This report tracks a search: we vary the pressure for In4AsN3 (Pmm2) until its lattice parameter b reaches 7.2196 Å within 0.0100 Å, calculating with LDA in SIESTA. At present the workflow accepts just the settings 0, 5, 10 and 20 GPa.

Our first run uses 0 GPa and returns 7.4897 Å. The current value is too high, and pressure usually shortens the lattice parameters. The next run therefore uses 10 GPa and returns 7.3212 Å. A linear estimate from the last two runs puts the target near 16.0 GPa. We run the nearest available setting, 20 GPa, and get 7.2168 Å. This falls within the tolerance, which completes the search in three runs.